The aim is to find the biaxial strain in the (001) plane at which the strain normal to the plane of MnFeCoNi (Pmm2) equals 0.6 % to within 0.1 %. Calculations were performed with PET-OMat-S in UPET. The computed settings are restricted to -1.6, -0.8, +0.8 and +1.6 %.

Starting at +1.6 %, the calculation gives −0.3 %. Because a crystal that is stretched in a plane usually gets thinner across it and the present value is too low, setting −0.8 % was taken next. It gave 0.2 %.

Moving on in the same direction to −1.6 % gives 0.6 %. With this result inside the tolerance, the search is complete. It required three runs.